The question is at which share of Zr replaced by Al the maximum zone-centre vibration frequency of ZrB2 (P6/mmm) comes to 959.0 cm⁻¹, within 4.0 cm⁻¹. The runs use PBEsol in VASP. The choice of setting is limited to 0, 33.3, 66.7 and 100 %.

The first run, at 33.3 %, gives 879.3 cm⁻¹. This is too low. The direction is not yet known, so a second run is made at 0 %. It gives 781.4 cm⁻¹. A linear estimate from the last two runs gives about 60 %. The run is made at 66.7 %, the nearest setting. Result: 951.5 cm⁻¹. The value moved toward the target but did not reach it. So the run at 100 % goes further. It gives 971.4 cm⁻¹. The search ends without a match. The target 959.0 cm⁻¹ lies between the results for 66.7 % and 100 %. These are neighbouring settings. Both results miss the tolerance. Setting 66.7 % comes closest, at 951.5 cm⁻¹. Linear interpolation gives about 79 %.